This entry identifies which of 10 crystals that contain rubidium has a band gap of 2.9 eV, within 0.2 eV. It calculates the band gap for one candidate at a time with HSE06@PBE in GPAW. The calculations use crystal structures relaxed beforehand with another method, PBE.

Below, the table shows the mean atomic mass of each candidate, available beforehand.

```
candidate,structure,mean atomic mass (u)
CsRbClF,P4mm,68.2
Rb2PdCl4,P4/mmm,59.9
RbGeI3,P2_1/m,107.8
RbMgF3,cubic perovskite,33.4
Cs2RbSn3I9,P-3m1,123.3
CsRbP2H4O8,Pm,25.8
RbAgC2N2,R-3,40.9
RbLiSO4,P6_3,26.9
RbAsF6,R-3,34.3
Rb4Si2GeCS2,Cm,54.7
```

The search relies on a trend from earlier results for crystals that contain rubidium: where the mean atomic mass is higher, the band gap is mostly smaller.

The first candidate is Rb2PdCl4. Its band gap is 3.2 eV. The value is too high, so CsRbClF, with a higher mean atomic mass of 68.2 u, comes next and gives 6.2 eV. The step to CsRbClF goes the wrong way despite the rule of thumb. The mean atomic mass guides the search only roughly. Since the value lies above the target, the search picks RbGeI3, whose mean atomic mass of 107.8 u is higher. It gives 3.0 eV. The crystal therefore fits the target, which ends the search.